**Finding the share of Mg replaced by Cd that gives Mg3As2 (Pn-3m) a chosen lattice parameter a**

Below, the share of Mg replaced by Cd is varied for Mg3As2 (Pn-3m) until its lattice parameter a lies within 0.01 Å of 6.24 Å. The calculations were done in VASP with LDA. Calculations are available only at the following settings: 0, 16.7, 50, 83.3 and 100 %.

Starting at 0 %, we obtain 6.10 Å.
The first run was made at an extreme setting, and the result was below the target. Only one side of the range is left to try. With 50 % the value is 6.17 Å.
From a linear estimate based on the last two runs, the target should lie at about 100 %. Running at 100 %, the closest available setting, gives 6.27 Å.
Drawing a straight line through the last two results, we expect the target at about 85 %. The run at 83.3 %, the nearest setting we can use, gives 6.24 Å.
With this result the target of 6.24 Å is met, and the search ends.

All runs mentioned above appear in the table below, listed in the order in which they were made.

| share replaced (%) | a (Å) |
|---|---|
| 0 | 6.10 |
| 50 | 6.17 |
| 100 | 6.27 |
| 83.3 | 6.24 |